## WMoO6 (P4/nmm): finding the biaxial strain in the (001) plane that gives the wanted density

At what biaxial strain in the (001) plane does the density of WMoO6 (P4/nmm) reach 5.509 g/cm³, within 0.005 g/cm³? We answer this with r2SCAN calculations in VASP. The calculations can be done at -1, -0.5, 0, +0.5 and +1 %. No other settings are available.

The first run, at 0 %, gives 5.539 g/cm³.

The last value was too high. Since stretching a crystal usually lowers its density, the right move is toward +0.5 %. The result there is 5.512 g/cm³.

Good, that is within the tolerance. No more runs are needed.